**A search for a set Debye temperature across crystals of space group P-3m1**

We calculate the Debye temperature of 11 crystals of space group P-3m1 one by one with SevenNet-l3i5 in SevenNet until one lands within 10.00 K of 197.12 K.

Below, the table shows the mean atomic mass already available for all candidates.

```
candidate,mean atomic mass (u)
LiMg2Au,63.13
Sr3ZrTi2O9,39.59
SrCa2As2,63.52
SrCa2N2,39.16
Al2PbC2,57.04
SrHfI2,129.98
HfWN2,97.59
Al3Ni2Rh,50.21
NaLiTi4O6,26.45
SrCa2Sb2,82.26
SrCa2P2,45.94
```

Earlier results show a trend within crystals of space group P-3m1. A higher mean atomic mass mostly comes with a lower Debye temperature, which points to the next candidate.

The first calculation, for NaLiTi4O6, returns a Debye temperature of 479.93 K. To bring the value down, we pick a crystal with a higher mean atomic mass, HfWN2 at 97.59 u. It gives 390.59 K. Too high. The next choice is SrHfI2, with a higher mean atomic mass of 129.98 u, and it returns 199.06 K. The result lies within the tolerance, so this is the crystal we look for, found after three runs.